Target: a Young's modulus of 99.4 GPa within 10.0 GPa, among 11 crystals of space group R3m. Each candidate is calculated in turn with PET-OMAD-S in UPET 0.3.1. The table lists the mean nearest-neighbour distance of each candidate, as obtained in earlier calculations.

| candidate | mean nearest-neighbour distance (Å) |
|---|---|
| InAlSb2 | 2.7045 |
| Sc3GaInN5 | 2.2145 |
| Si9Ge | 2.3547 |
| CdRuBiP | 2.5907 |
| TaMoCN | 2.1305 |
| Ga2In2AsN3 | 2.0617 |
| Ga2In5As6N | 2.4657 |
| GaIn4Sb3As2 | 2.6755 |
| Ga7As5P2 | 2.4064 |
| MgAlIn3CdS8 | 2.4840 |
| Zr2Nb2RuN5 | 2.1839 |

For crystals of space group R3m, earlier results link a larger mean nearest-neighbour distance mostly to a lower Young's modulus. The search uses this to choose candidates. For Sc3GaInN5, the first candidate, the Young's modulus is 251.7 GPa. This is too high, so a crystal with a larger mean nearest-neighbour distance comes next: CdRuBiP, with 2.5907 Å. It gives 35.8 GPa. By a straight line through the last two results, the target lies at a mean nearest-neighbour distance of about 2.4799 Å. MgAlIn3CdS8 (2.4840 Å) is nearest and yields 67.0 GPa. A straight line through the last two results puts the target at a mean nearest-neighbour distance of about 2.3732 Å. Of those left, Si9Ge comes nearest (2.3547 Å) and gives 124.4 GPa. The last two results, joined by a straight line, reach the target at a mean nearest-neighbour distance of about 2.4110 Å. Of the remaining crystals, Ga7As5P2 with 2.4064 Å is closest. It gives 97.0 GPa. The value falls inside the tolerance, so the search stops with this crystal.